# Si5SnC6 (P3m1): adjusting the biaxial strain in the (0001) plane to reach a set minimum direct gap

Problem: at which biaxial strain in the (0001) plane does the minimum direct gap of Si5SnC6 (P3m1) reach 2.397 eV, within 0.020 eV? We answer this with PBE calculations in GPAW. Calculations are available only at the following settings: -2.4, -1.6, -0.8 and 0 %.

We begin at 0 % and obtain 2.449 eV.

Our first choice was an extreme setting, and it produced a value that is too high. Only one side of the range is left to search. Running −0.8 % gives 2.397 eV.

We have reached the target of 2.397 eV within the tolerance, so we stop.